We sought the share of Se replaced by S at which CsYHgSe3 (Cmcm) had a formation energy of −1.2744 eV/atom, within 0.0040 eV/atom, and answered the question with PBEsol in VASP 6.6.1. Only the settings 0, 16.7, 50, 83.3 and 100 % were open to calculation.

A first run was made at 83.3 %. It gave −1.3257 eV/atom.

The value was too low. Since one run alone did not indicate the direction, a second one followed at 100 %, giving −1.3441 eV/atom.

A straight line through the two most recent runs met the target at roughly 37 %. Since 50 % was the nearest available setting, it was taken next. It gave −1.2962 eV/atom.

A linear estimate from the last two runs placed the target near 27 %. The run was made at the nearest available setting, 16.7 %, and gave −1.2738 eV/atom.

This lay within the tolerance of the target, and the search ended there after four runs.